# Locating, among crystals of space group Amm2 that contain silicon, a crystal of given maximum zone-centre phonon frequency without LO shift

Among 16 crystals of space group Amm2 that contain silicon, I looked for one with a maximum zone-centre phonon frequency without LO shift of 369.79 cm⁻¹ within 9.00 cm⁻¹, calculating the maximum zone-centre phonon frequency without LO shift with SevenNet-l3i5 in SevenNet for one candidate at a time.

From earlier calculations, I compiled the bulk modulus of all candidates, as listed below.

| candidate | bulk modulus (GPa) |
|---|---|
| Ni3Pt2RuSi3 | 229.75 |
| TaNbSi4 | 172.70 |
| HfTiSi4 | 148.85 |
| Mg14SiAs | 33.87 |
| Ni3Pd2RuSi3 | 199.84 |
| Pd4Pt2Si2Ge | 169.18 |
| Mg14SiPb | 36.76 |
| W2Si3Ge | 222.72 |
| Ni2Pd3PtSi3 | 189.35 |
| Si3SnC4 | 190.29 |
| WMoSi3Ge | 214.44 |
| ZrTaSi4 | 155.25 |
| HfTi4Nb5Si6 | 165.89 |
| ScNbSi4 | 135.52 |
| TaWSi3Ge | 202.42 |
| ZrTa3Si8 | 168.28 |

For crystals of space group Amm2 that contain silicon, previous results indicate that the maximum zone-centre phonon frequency without LO shift is mostly higher when the bulk modulus is higher. This guided my selection.

I began with Ni2Pd3PtSi3 and found a maximum zone-centre phonon frequency without LO shift of 381.61 cm⁻¹. This is too high, so I turned to a crystal with a lower bulk modulus: Pd4Pt2Si2Ge, whose bulk modulus is 169.18 GPa. It gave 395.18 cm⁻¹. With Pd4Pt2Si2Ge, the value went the wrong way, despite the rule of thumb. I conclude that the bulk modulus is not all that counts, and I continued with the remaining candidates. With the result too high, I selected ZrTaSi4, which has a lower bulk modulus of 155.25 GPa. It yielded 385.27 cm⁻¹. Drawing a straight line through the two most recent points, I expect the target at a bulk modulus of roughly 133.49 GPa. I therefore calculated ScNbSi4, whose bulk modulus of 135.52 GPa is the closest left, and obtained 374.51 cm⁻¹. This crystal is therefore the one I was looking for.